**Solving for the biaxial strain in the (110) plane at which SnO2 (P4_2/mnm) reaches a target density**

The biaxial strain in the (110) plane is varied for SnO2 (P4_2/mnm). The aim is a density of 6.54 g/cm³, with a tolerance of 0.03 g/cm³. SevenNet computes each run with SevenNet-l3i5. Only the following settings can be computed: -1.2, 0, +1.2 and +2.4 %.

First run: at 0 %, the value is 6.62 g/cm³. The value so far is too high. We know that stretching a crystal usually lowers its density. The next setting is therefore +1.2 %. It gives 6.49 g/cm³. The search ends without a match. Neighbouring settings 0 % and +1.2 % bracket the target 6.54 g/cm³. Both results lie outside the tolerance. Setting +1.2 % comes closest, with 6.49 g/cm³. Interpolating between the two gives about +0.7 %.